Biaxial strain in the (001) plane and the minimum direct gap of Ba2HfTiO6 (P4/mmm)

For Ba2HfTiO6 (P4/mmm), we look for the biaxial strain in the (001) plane at which the minimum direct gap equals 1.951 eV within a tolerance of 0.008 eV. The answer is found by running PBE calculations in CP2K at several settings. The crystal structures used here had already been relaxed with PBEsol before these calculations were run. Because runs are possible only at 0, +1.2, +2.4 and +3.6 %, any setting outside this list lies beyond what the data set can address.

The search begins at 0 %, where the result is 2.040 eV. The search began at one end of the settings, where the result turned out too high. Only one direction was left open after that, and the following run, at +1.2 %, gave 2.011 eV. A straight line through the last two runs reaches the target at about +3.7 %. The nearest available setting is +3.6 %, and the run there gives 1.927 eV. Drawing a straight line through the two most recent results puts the target at about +2.9 %. The closest setting that can be used is +2.4 %, which gives 1.969 eV. Between the neighbouring settings +2.4 % and +3.6 % the result passes the target of 1.951 eV, but neither of them lands within the tolerance, and no setting satisfies the search. The nearest result belongs to +2.4 %, with 1.969 eV. Interpolating linearly between the two gives an estimate of about +2.9 %.